Out of 10 films that contain cadmium, one is sought whose surface energy equals 0.650 J/m² within 0.030 J/m². The surface energy is computed candidate by candidate with SevenNet-0 in SevenNet.

The table below lists the mean nearest-neighbour distance for each candidate. These values come from earlier calculations.

| candidate | crystal structure | film | mean nearest-neighbour distance (Å) |
|---|---|---|---|
| ZnCd4Te4Se(11-20) | R3m | 8.9 Å | 2.7096 |
| CdTe(10-10) | wurtzite | 16.1 Å | 2.8278 |
| CdSnO3(001) | Pnma | 5.6 Å | 2.0846 |
| MgCdTeS(11-20) | P3m1 | 6.5 Å | 2.5171 |
| HgCdTe2(110) | Pmc2_1 | 11.9 Å | 2.8160 |
| MgZnCdO3(11-20) | P3m1 | 4.7 Å | 1.9488 |
| Cd4HgO5(001) | I4/m | 4.7 Å | 2.3660 |
| MgCdSe2(11-20) | R-3m | 3.9 Å | 2.5707 |
| CdO(11-20) | wurtzite | 5.5 Å | 2.1512 |
| MgCd2S3(11-20) | P3m1 | 4.1 Å | 2.4362 |

Earlier results for films that contain cadmium show that the mean nearest-neighbour distance and the surface energy mostly move in opposite directions. This trend guides the choice of candidates.

ZnCd4Te4Se(11-20) is calculated first. The result is 0.161 J/m². Since the result is too low, a candidate with a smaller mean nearest-neighbour distance is chosen. MgCd2S3(11-20) has a mean nearest-neighbour distance of 2.4362 Å and gives 0.352 J/m². Drawing a straight line through the two latest results gives a mean nearest-neighbour distance of roughly 2.0096 Å. Among those left, MgZnCdO3(11-20) lies nearest, at 1.9488 Å. It yields 1.191 J/m². A linear estimate based on the two most recent results suggests a mean nearest-neighbour distance of about 2.2631 Å. The nearest remaining crystal is Cd4HgO5(001), whose mean nearest-neighbour distance is 2.3660 Å. It gives 0.491 J/m². This result is too low. A crystal with a smaller mean nearest-neighbour distance is taken next. This is CdO(11-20), with a mean nearest-neighbour distance of 2.1512 Å, and it gives 0.660 J/m². The candidate CdO(11-20) gives 0.660 J/m² and so meets the target of 0.650 J/m². In all, five runs were made.